This search asks which of 8 crystals of space group P-3m1 reaches a Debye temperature of 381 K, with a tolerance of 3 K. The calculations use MEAM in LAMMPS and treat the candidates one by one. The mean nearest-neighbour distance of each candidate is already known from earlier calculations, and the table below lists it.

```
candidate  mean nearest-neighbour distance (Å)
NiPd                                      2.58
CoCu2                                     2.53
CoCu                                      2.50
MnFe2Ni9                                  2.50
Fe3Co2Ni                                  2.47
Co2Cu                                     2.50
NiPd5                                     2.68
Ni2Pd                                     2.55
```

Earlier work on crystals of space group P-3m1 shows a trend that helps here, since a larger mean nearest-neighbour distance tends to come with a lower Debye temperature. Following this trend, we can pick the next candidate more sensibly.

To get started, we calculate CoCu and obtain 402 K.

Since the result is too high, the next candidate should have a larger mean nearest-neighbour distance. CoCu2, at 2.53 Å, gives 382 K.

With this result we have found the crystal we were after, and no further calculations are needed. In total, the search for 381 K took two runs.